## Selecting a crystal from crystals of space group P-4m2 by its Young's modulus

I search 10 crystals of space group P-4m2 for a Young's modulus of 97 GPa, within 10 GPa, calculating each candidate in turn with PBE in VASP 6.6.1.

The mean nearest-neighbour distance of each candidate is known from earlier calculations and is listed below.

| candidate | mean nearest-neighbour distance (Å) |
|---|---|
| Rb3K3Cu2O2 | 2.9538 |
| ZnCdSe2 | 2.5458 |
| SiGe3 | 2.4457 |
| AlBN2 | 1.7026 |
| Al2SbP | 2.4938 |
| Al2GaInN4 | 1.9559 |
| Li2MnCoP2 | 2.3533 |
| Zn2SO | 2.1264 |
| InBN2 | 1.7923 |
| CdHgTeS | 2.6797 |

In earlier results for crystals of space group P-4m2, the Young's modulus mostly went down when the mean nearest-neighbour distance went up. This guides the search.

1. My first run is for CdHgTeS, and the result is 37 GPa.
2. Since this falls short, the next candidate should have a smaller mean nearest-neighbour distance. I choose Al2SbP, at 2.4938 Å, and get 91 GPa.

The result lies within the tolerance, so this crystal is the one sought.